We ask at which pressure the lattice parameter a of VW4Si10 (I4/mmm) reaches 3.2104 Å, within 0.0020 Å, and answer this with calculations using PET-OMat-S in UPET 0.3.1. We restrict the runs to 0, 2, 4, 6 and 8 GPa, and no intermediate settings are computed.

Starting at 0 GPa, we find 3.2143 Å. The search now has a value that is too high. Because pressure usually shortens the lattice parameters, it turns to 4 GPa, and this run produces 3.1932 Å. The target sits between the values at 0 GPa and 4 GPa. The intermediate setting 2 GPa gives 3.2035 Å. Neither 0 GPa nor 2 GPa brings the result within the tolerance, although the target of 3.2104 Å lies between their values. The search therefore reports 0 GPa as the closest, with 3.2143 Å, and estimates from a straight line between the two that the target lies at about 0.7 GPa.